## Finding the biaxial strain in the (11-20) plane at which BN (wurtzite) reaches a given volume per atom

At which biaxial strain in the (11-20) plane would the volume per atom of BN (wurtzite) come to 5.790 Å³, within 0.020 Å³? This was determined by PET-OMAD-S calculations in UPET. The workflow allowed runs at -1.6, -0.8, 0, +0.8 and +1.6 % and at no other settings.

The first run, at +0.8 %, gave 5.957 Å³. The current value was too high, and stretching a crystal usually gives it more volume. Accordingly, 0 % was chosen as the next setting. Its run gave 5.875 Å³. Following a straight line through the last two points, the target was expected at about -0.83 %. The next run, at -0.8 %, gave 5.792 Å³. This met the tolerance, and no further runs were needed. In total, three runs were made.